The search covers 10 films that contain sodium and seeks an ionisation energy of 6.54 eV, within 0.10 eV, using r2SCAN in VASP for one candidate after another. Before these calculations, a relaxation with PBE fixed the crystal structures.

The following table gives the band gap of each candidate from earlier calculations.

| candidate | crystal structure | film | band gap (eV) |
|---|---|---|---|
| Na2Ag4Te3(110) | – | 8 Å, Ag at the surface | 0.6 |
| Na2HgO2(110) | I4/mmm | 9.8 Å | 2.2 |
| NaSbO3(10-11) | R-3 | 13.5 Å | 2.3 |
| Na6PbO5(100) | I4mm | 11.7 Å | 0.3 |
| NaAgO(110) | half-Heusler | 8.1 Å | 0.3 |
| RbNaTiF6(110) | F-43m | 12.0 Å | 4.8 |
| NaLaSeO(11-20) | R3m | 8.0 Å | 2.9 |
| KNaCl2(11-20) | R-3m | 10.6 Å | 5.1 |
| NaAlGe(100) | P4/nmm | 4.2 Å | 0.3 |
| NaLi2Bi(0001) | – | 8 Å, Na at the surface | 0.4 |

In earlier results for films that contain sodium, the ionisation energy is mostly higher when the band gap is larger. The candidates are chosen with this in mind. The first candidate is NaAgO(110). Its ionisation energy is 3.52 eV. Since the value lies below the target, the search picks NaLaSeO(11-20), whose band gap of 2.9 eV is larger. It gives 4.82 eV. Too low. A candidate with a larger band gap follows, namely RbNaTiF6(110) at 4.8 eV, and yields 8.81 eV. The search ends without a match. The results so far and the rule that guides the search place the wanted crystal at a band gap between 2.9 eV and 4.8 eV, but no untried candidate falls in that range. The closest result belongs to NaLaSeO(11-20), at 4.82 eV.